At which biaxial strain in the (100) plane does the strain normal to the plane of GaInSbAs (Pmm2) reach 1.1 %, within 0.1 %? Calculations with PET-OMat-S in UPET 0.3.1 answer this. Runs are possible only at -1.6, -0.8, +0.8 and +1.6 %.

At +0.8 %, the first run gives -0.5 %.

It is known that a crystal that is stretched in a plane usually gets thinner across it. With the current value too low, that points to -1.6 %, and the run there gives 1.1 %. Target reached: -1.6 % gives 1.1 %, close enough to 1.1 %, after two runs in all.